Problem: for ZnSiN2 (Pna2_1), which biaxial strain in the (010) plane brings the mean nearest-neighbour distance to 1.8366 Å within 0.0005 Å? Each trial is a MACE-MPA-0 calculation in MACE. The search is restricted to 0, +0.8, +1.6 and +2.4 %, since no other settings can be run.

At 0 %, the first run gives 1.8331 Å. Because stretching a crystal usually moves its atoms apart, a result that is too low calls for +1.6 % next. It gives 1.8398 Å. The last two runs, joined by a straight line, meet the target at about +0.84 %. At +0.8 %, the nearest setting, the result is 1.8365 Å. This matches 1.8366 Å within the tolerance, which ends the search.